## Control of lattice parameter a in Mn3NiTe4 (P2/m) by share of Te replaced by Sb

This section searches for the share of Te replaced by Sb that gives Mn3NiTe4 (P2/m) a lattice parameter a of 5.719 Å, with a tolerance of 0.005 Å. All runs use PBE, as implemented in the unnamed plane-wave code. Calculations are available only at 0, 6.25, 12.5 and 25 %.

The search begins at 0 %, with a result of 5.753 Å. The value from the first run, at the end of the range, is too high. The search therefore continues on the one remaining side with 12.5 %, which yields 5.696 Å.

A linear estimate from the last two runs places the target near 7.5 %. The closest setting that can be run is 6.25 %, and it gives 5.721 Å. With this result inside the tolerance, the search is complete after three runs.